The lattice parameter c of Al2GaInP4 (P-4m2) should reach 11.71 Å, within 0.02 Å. The share of P replaced by Bi needed for this is found from PBE calculations in ABINIT 10.8.3. Calculations are available only at the following settings: 0, 6.25, 12.5 and 25 %.

The first run, at 12.5 %, gives 11.44 Å. This is too low, and one run does not show which way to go. A second run at 0 % gives 11.25 Å. The last two runs, joined by a straight line, meet the target at about 30.3 %. The run at 25 %, the nearest available, gives 11.71 Å. This is within the tolerance, which ends the search after three runs.